# Finding a target minimum direct gap among crystals of space group P3m1

Which of 14 crystals of space group P3m1 has a minimum direct gap of 0.52 eV, within 0.10 eV? The minimum direct gap is calculated for one candidate at a time, with HSE06@PBE in GPAW 26.7.0. The structures were relaxed beforehand with PBE, a different method. The table lists the known mean atomic mass of each candidate:

| candidate | mean atomic mass (u) |
|---|---|
| GePb2SeS2 | 105.0 |
| GeSn2Te2Se | 107.4 |
| YGaSb2 | 100.5 |
| SrGaSnH | 69.3 |
| Al5GaAs6 | 54.5 |
| La2LuAlO6 | 57.6 |
| Na3Li3Bi2 | 63.5 |
| Al5GaP6 | 32.5 |
| LiAgBrCl | 57.5 |
| Mg4TeSeS2 | 46.0 |
| Mg8TeSe3S4 | 42.9 |
| MgZn3S4 | 43.6 |
| ZnPbTe2 | 131.9 |
| Al5GaSb6 | 77.9 |

For crystals of space group P3m1, earlier results help. When the mean atomic mass is higher, the minimum direct gap is mostly smaller. The choice follows this trend. For Mg4TeSeS2, the first candidate, the calculation gives 2.06 eV. The value is above the target. Next is Al5GaSb6, with a higher mean atomic mass of 77.9 u. It gives 1.15 eV. Next comes a linear estimate: a mean atomic mass of about 100.0 u. That points to YGaSb2, whose mean atomic mass is 100.5 u. It gives 0.59 eV. That is close enough to 0.52 eV. The search ends after three runs.